Which biaxial strain in the (0001) plane gives CoCu (P3m1) the wanted volume per atom

The goal is the biaxial strain in the (0001) plane at which CoCu (P3m1) has a volume per atom of 11.372 Å³, to within 0.020 Å³. Runs use PBE in GPAW. Runs are only possible at the settings -1.5, -0.75, 0, +0.75 and +1.5 %.

Starting at 0 %, the result is 11.486 Å³.

The value so far is too high. Since stretching a crystal usually gives it more volume, the next setting is -1.5 %, which gives 11.243 Å³.

A straight line through the last two runs reaches the target at about -0.70 %. The nearest available setting is -0.75 %, which gives 11.364 Å³.

This matches the target of 11.372 Å³ within tolerance. The search stops after three runs.